Among 15 crystals of four elements, a crystal with a transverse speed of sound of 3.2 km/s, within 0.1 km/s, is sought. Candidates are calculated one after the other with PET-OMat-S in UPET. The volume per atom of each candidate, as known from earlier calculations, is listed in the following table.

\begin{tabular}{lrr}
\hline
candidate & structure & volume per atom (Å³) \\
\hline
VWSi3Ge & P4mm & 13.73 \\
Ta2V3CN4 & Amm2 & 9.72 \\
CsYSn2O6 & P4/mmm & 14.05 \\
HfVCN & P4/mmm & 10.78 \\
GaIn2Cu3O6 & C2/m & 13.22 \\
Ga3In4AsP6 & R3m & 24.47 \\
Al3Ga3As5P & P3m1 & 23.19 \\
Zr3TiCo4Sb4 & P-43m & 18.48 \\
Zn3Hg2Se3S2 & R3m & 24.91 \\
ZnCdSeS & P3m1 & 24.88 \\
Li2NbSbO6 & R-3 & 10.90 \\
NbW3Si7Ge & Cm & 14.17 \\
InCuTeS & Cc & 26.05 \\
W2MoSi4Ge2 & C2 & 14.19 \\
Sc2AgAsSe2 & I-4m2 & 28.29 \\
\hline
\end{tabular}

The selection is guided by a trend seen in earlier results for crystals of four elements: where the volume per atom is larger, the transverse speed of sound is mostly lower.

A first calculation was made for Zn3Hg2Se3S2, giving 1.9 km/s. The value is too low. The search moves to a smaller volume per atom. For Zr3TiCo4Sb4, with 18.48 Å³, the result is 3.2 km/s. This crystal is therefore taken to be the one sought, and the search is concluded after two runs.